I search for the biaxial strain in its plane at which the mean nearest-neighbour distance of ZnCl2 (single layer) comes to 2.453 Å, accepting a deviation of 0.001 Å. Each run is a PBEsol calculation in ABINIT 10.8.3. Only the following settings can be computed: -0.75, 0, +0.75 and +1.5 %.

My first calculation is at 0 %, and the result is 2.446 Å.

The result is too low. I know that stretching a crystal usually moves its atoms apart, so the next setting is +1.5 %. It gives 2.460 Å.

A linear estimate from the last two runs puts the target at about +0.75 %. I use the nearest setting, +0.75 %, and obtain 2.453 Å.

This satisfies the tolerance, so no further run is needed.